The question is at which pressure the volume per atom of NaLiSi2 (Imm2) reaches 23.158 Å³, within 0.300 Å³, and PBE calculations in VASP are used to find it. Runs are only possible at 0, 1.5, 3 and 6 GPa, so the answer has to come from one of those settings.

Starting at 0 GPa, the calculation yields 26.507 Å³. The value so far is too high, and since pressure lowers the volume per atom, the next setting to try is 1.5 GPa, which gives 24.169 Å³. The last step went the right way but not far enough, so the next run is further on at 3 GPa, giving 22.529 Å³. The search ends without a match. Between 1.5 GPa and 3 GPa, two adjacent settings, the result passes through 23.158 Å³, but neither falls within the tolerance. The nearer of the two is 3 GPa, giving 22.529 Å³, and a linear estimate places the target near 2.4 GPa.